The aim here is to find the pressure at which the volume per atom of V2CuAuSe4 (P-6m2) equals 18.068 Å³ to within 0.100 Å³. The calculations use PBE as implemented in VASP. Calculations are available only at 0, 5, 10 and 15 GPa.

At 15 GPa, the starting point, the value is 16.533 Å³. So far the value is too low. It is known that pressure lowers the volume per atom. The next run accordingly used 5 GPa and obtained 18.128 Å³. The value falls within the tolerance, which ends the search after two runs. The runs, interpolated, suggest that exactly 18.068 Å³ corresponds to about 5.38 GPa.